The question is which of 14 crystals that contain calcium has a Young's modulus of 56 GPa, to within 6 GPa. The Young's modulus is calculated for one candidate at a time with UPET at the PET-OMat-S level. Previous calculations provide the mean nearest-neighbour distance for all of the candidates. These values are given below.

```
candidate,structure,mean nearest-neighbour distance (Å)
CaPbBi2,P4/mmm,3.49
CaCu4Sb12,Im-3,2.75
Ca2AsBr,P-6m2,2.94
CsRbCa2Cl6,P4/mmm,2.94
CaCN2,R-3m,1.55
CaMgScGe2,Cmmm,2.76
Ca5SeS4,C2/m,2.86
CaY2SnS6,P-6m2,2.61
CaCdO2,P-4m2,2.25
Ca2HfPtO6,C2/m,2.12
CaBe2AsP,C2/m,2.40
CaFe2PbO6,P4/mmm,2.09
CaLi2,P6_3/mmc,3.25
CaSnPbCl6,P312,2.82
```

Among crystals that contain calcium, a larger mean nearest-neighbour distance has generally gone together with a lower Young's modulus in earlier results. The search makes use of this. First in line is CaSnPbCl6, with a calculated Young's modulus of 29 GPa. As the result falls short of the target, the next candidate should have a smaller mean nearest-neighbour distance. CaCu4Sb12, with 2.75 Å, yields 41 GPa. This is too low, so a crystal with a smaller mean nearest-neighbour distance is taken next: CaY2SnS6, whose mean nearest-neighbour distance is 2.61 Å. It gives 21 GPa. The calculation for CaY2SnS6 runs counter to the rule of thumb and takes the result further from the target. Clearly, the mean nearest-neighbour distance is not the whole story, and the search continues. The next candidate, CaCdO2, has a smaller mean nearest-neighbour distance, namely 2.25 Å, since the last result was too low. Its value is 54 GPa. The result agrees with the target of 56 GPa to within the tolerance, so this crystal is the one required.